Matching a target minimum direct gap within a set of crystals of space group P3m1 that contain sulfur

This search examines 15 crystals of space group P3m1 that contain sulfur for a minimum direct gap of 2.21 eV, with a tolerance of 0.06 eV. Each candidate is calculated individually with HSE06, using the unnamed code. Prior to these calculations, all structures were relaxed with r2SCAN. Known values of the mean atomic mass are listed for each candidate in the table below.

| candidate | mean atomic mass (u) |
|---|---|
| Cd3TeS2 | 88.16 |
| Mg3Zn3Se2S4 | 46.27 |
| Zn3Te2S | 80.57 |
| CdZnS2 | 60.48 |
| Zn3TeS2 | 64.64 |
| Zn3Cd3Se2S4 | 68.30 |
| Zn3Hg3Se2S4 | 90.34 |
| Zn6Te3Se2S | 80.42 |
| AgGaS2 | 60.43 |
| Cd6Te3Se2S | 103.94 |
| Cd6SeS5 | 76.14 |
| ZnCd5S6 | 68.32 |
| Cd3HgS4 | 83.26 |
| Cd3Te2S | 104.08 |
| HgGeS | 101.76 |

Among crystals of space group P3m1 that contain sulfur, a higher mean atomic mass has in earlier results mostly gone with a smaller minimum direct gap, and the selection is guided accordingly.

The first candidate is Cd6Te3Se2S, with a calculated minimum direct gap of 0.96 eV. As the result falls short of the target, the next candidate should have a lower mean atomic mass. Zn3Cd3Se2S4, at 68.30 u, is chosen and yields 2.22 eV. It is thus the crystal that was sought, and the search ends here.